# Adjusting the pressure to set the minimum direct gap of NaF (rock salt)

We want to find the pressure at which NaF (rock salt) has a minimum direct gap of 6.598 eV, give or take 0.020 eV. The runs use PBEsol in VASP. The choice is limited to 0, 1.5, 3 and 4.5 GPa. Runs at other settings are not possible.

We start at 3 GPa and obtain 6.468 eV.
The result lies below the target, but a single run says nothing about the direction. A second run at 0 GPa gives 6.181 eV.
The last two points, joined by a straight line, suggest about 4.4 GPa. We take the nearest available setting, 4.5 GPa, which gives 6.596 eV.
That is close enough to the target of 6.598 eV, and the search stops after three runs.